### Reaching a target volume per atom in Zr2Hf2SnS10 (P-3m1) by adjusting the biaxial strain in the (0001) plane

We seek the biaxial strain in the (0001) plane at which Zr2Hf2SnS10 (P-3m1) has a volume per atom of 22.09 Å³, to within 0.04 Å³. The answer comes from PBE+D3(BJ) calculations run in GPAW. Runs can be carried out at -0.75, 0, +0.75 and +1.5 %, and at no other setting.

The first setting tried is 0 %. It gives 21.82 Å³. So far the value is too low. The relevant fact is that stretching a crystal usually gives it more volume. Accordingly, +1.5 % is tried next. Its result is 22.32 Å³. Drawing a straight line through the two latest points places the target near +0.81 %. The run is made at +0.75 %, the nearest available setting, and gives 22.08 Å³. With this value the target is reached within the tolerance. The search is complete.